### Matching a wanted shear modulus among crystals that contain tin

This report tracks a search among 13 crystals that contain tin for a shear modulus of 20 GPa within 1 GPa, using PET-OMAD-S in UPET, one candidate per run. The table lists the volume per atom of each candidate as obtained in earlier calculations.

| candidate | volume per atom (Å³) |
|---|---|
| SiSn3 (P-4m2) | 30.647 |
| InAuSn2 (P4mm) | 23.265 |
| SnPbO3 (cubic perovskite) | 13.521 |
| Si2Ge4SnPb (I-4) | 25.129 |
| Ag3Sn (Cu3Au type) | 18.167 |
| SiSn3S8 (R-3m) | 21.602 |
| Sr3SnO (Pm-3m) | 26.386 |
| Si8Ge6SnC (Cm) | 20.217 |
| Sr3SnTe4 (Pm-3m) | 34.806 |
| SiGe3Sn2 (Imm2) | 26.012 |
| Si8GeSn (R3m) | 21.509 |
| Ge3SnSe4 (C2/m) | 22.633 |
| Si3GeSn3 (Cm) | 25.978 |

Earlier results for crystals that contain tin show that those with a larger volume per atom mostly have a lower shear modulus. This guides the choice.

Run 1, Si8GeSn: 41 GPa.

Too high. We move to a larger volume per atom and take Sr3SnO (26.386 Å³), which gives 36 GPa.

This is too high, so next is a crystal with a larger volume per atom: SiSn3, with 30.647 Å³. It gives 20 GPa.

This crystal fits the target within tolerance, so the search stops here.